Target: an ionisation energy of 4.55 eV, within 0.10 eV, among 12 films with (100) faces. Each candidate is calculated in turn with PBE+D3(BJ) in CP2K 2026.2. The crystal structures had been relaxed with a different method, PBEsol, before these calculations.

Known band gap of the candidates, from previous calculations:

```
candidate           crystal structure              film  band gap (eV)
Zn2HgSe3(100)                    Imm2             4.1 Å           1.87
AlInAg2Se4(100)                   I-4            15.0 Å           0.40
AlGa4P5(100)                    I-4m2             3.9 Å           1.95
GeO2(100)                      rutile            13.3 Å           1.96
AlInO3(100)                      C2/m             6.3 Å           2.61
Na3LiAgBr2Cl3(100)               Imm2             7.9 Å           2.39
AlGa2P3(100)                    I-4m2             7.7 Å           1.26
Al2GaSb2As(100)                  Imm2             8.5 Å           0.85
Al2O3(100)                       C2/m            17.2 Å           4.47
Al3AsP2(100)                     Imm2             7.8 Å           1.33
Ge2Sn(100)                       C2/m  12.6 Å, H-capped           0.26
Ga3Sb2As(100)                   I-4m2             8.4 Å           0.44
```

Earlier results for films with (100) faces show that those with a larger band gap mostly have a higher ionisation energy. This was used to guide the choice.

Zn2HgSe3(100) is calculated first. Its ionisation energy comes out as 5.58 eV.

To bring the result down, Al2GaSb2As(100) is calculated next, with a smaller band gap of 0.85 eV. It gives 4.94 eV.

The result is too high, so a crystal with a smaller band gap is taken next: Ga3Sb2As(100), with 0.44 eV. It gives 4.50 eV.

With this, a crystal matching the target of 4.55 eV is identified. The search ends here.